Candidates among crystals of space group P-31c that contain fluorine with a prescribed lattice parameter a

To find a crystal with a lattice parameter a of 5.52 Å (tolerance 0.03 Å) among 8 crystals of space group P-31c that contain fluorine, we calculated candidates individually with PBE+U in VASP. Each candidate's mean atomic mass, known in advance, appears in the table below.

| candidate | mean atomic mass (u) |
|---|---|
| SrLiNiF6 | 29.7 |
| VCdAgF6 | 42.8 |
| LiCrCoF6 | 25.8 |
| CaFeHgF6 | 45.6 |
| BaLiNiF6 | 35.2 |
| SrMnZnF6 | 35.8 |
| LiZnFeF6 | 26.9 |
| CaLiNiF6 | 24.4 |

Among crystals of space group P-31c that contain fluorine, a higher mean atomic mass has mostly gone with a larger lattice parameter a in earlier results. The search was guided by this relation.

The first candidate, CaLiNiF6, gives a lattice parameter a of 5.14 Å. Being too low, the value calls for a higher mean atomic mass. For BaLiNiF6, with 35.2 u, the result is 5.30 Å. The result falls short of the target. Moving to a higher mean atomic mass, we calculated VCdAgF6 (42.8 u) and obtained 5.73 Å. Being too high, the value calls for a lower mean atomic mass. For SrMnZnF6, with 35.8 u, the result is 5.52 Å. This crystal is therefore the one sought, and the search ended after four runs.